### Finding the strain along the line at right angles to a shortest lattice vector under uniaxial stress that gives ZrHfSn2Se8 (single layer) a chosen maximum zone-centre phonon frequency without LO shift

Which strain along the line at right angles to a shortest lattice vector under uniaxial stress gives ZrHfSn2Se8 (single layer) a maximum zone-centre phonon frequency without LO shift of 199.79 cm⁻¹, within 0.60 cm⁻¹? Calculations with MACE-MPA-0, carried out in MACE 0.3.16, settle this. The accessible settings are limited to -2.4, -1.2, 0, +1.2 and +2.4 %.

The initial run is made at −2.4 % and gives 208.96 cm⁻¹. The opening run, at an outermost setting, returned a value above the target. All remaining candidates lie on one side of it. The search continues with 0 %, which gives 202.71 cm⁻¹.

A linear estimate from the last two results points to about +1.1 %. The closest setting that can be used is +1.2 %. It yields 200.04 cm⁻¹. This meets the target of 199.79 cm⁻¹ within the tolerance. Three runs were needed in total.